A search among crystals of space group P3m1 for a given maximum zone-centre phonon frequency without LO shift

The search covers 11 crystals of space group P3m1. The goal is a maximum zone-centre phonon frequency without LO shift of 623.1 cm⁻¹, within 20.0 cm⁻¹. Each candidate is calculated in turn with PBE in VASP 6.6.1. Earlier calculations give the volume per atom for each candidate. They are listed below.

| candidate | volume per atom (Å³) |
|---|---|
| Si3Sn | 23.93 |
| Mg3Zn2CdO6 | 13.00 |
| Al3GaIn2Sb6 | 32.22 |
| HfSi5C6 | 11.37 |
| MoSi3C4 | 11.11 |
| MgCdTe2 | 35.37 |
| HfMoC | 14.19 |
| ScAlGa2N4 | 12.19 |
| AlInSbAs | 29.86 |
| Ag2AuSb | 20.36 |
| YAl2InN4 | 13.83 |

For crystals of space group P3m1, earlier results link volume per atom and maximum zone-centre phonon frequency without LO shift. A larger volume per atom usually comes with a lower maximum zone-centre phonon frequency without LO shift. The next candidate is chosen on this basis.

The search starts with MgCdTe2, whose maximum zone-centre phonon frequency without LO shift is 236.1 cm⁻¹.

The result lies below the target. Next is Ag2AuSb, with a smaller volume per atom of 20.36 Å³. It gives 147.8 cm⁻¹.

This is a step away from the target, contrary to the rule of thumb. The volume per atom of Ag2AuSb did not predict it well. The search continues. To bring the value up, a crystal with a smaller volume per atom is chosen: MoSi3C4, at 11.11 Å³. It gives 817.0 cm⁻¹.

A straight line through the last two results reaches the target at a volume per atom near 13.79 Å³. The closest candidate still left is YAl2InN4 (13.83 Å³), which gives 779.5 cm⁻¹.

This is above the target. A candidate with a larger volume per atom is needed, and HfMoC (14.19 Å³) is chosen. It gives 611.5 cm⁻¹.

This is the crystal sought. The search took five runs.